### The film height of HfTiSe2S2 (single layer) as a function of biaxial strain in its plane

At what biaxial strain in its plane is the film height of HfTiSe2S2 (single layer) equal to 3.18 Å, within 0.01 Å? We settle this with PBEsol calculations in the unnamed code. Calculations can be done at -1.6, -0.8, 0, +0.8 and +1.6 % and at no other settings.

At 0 %, the first result is 3.16 Å. This lies below the target. To see which way the value moves, we run at +1.6 % as well and get 3.10 Å.

The last two runs, joined by a straight line, point to roughly -0.53 %. We take -0.8 %, the nearest option, which gives 3.18 Å. That is within the tolerance, so the search ends here after three runs.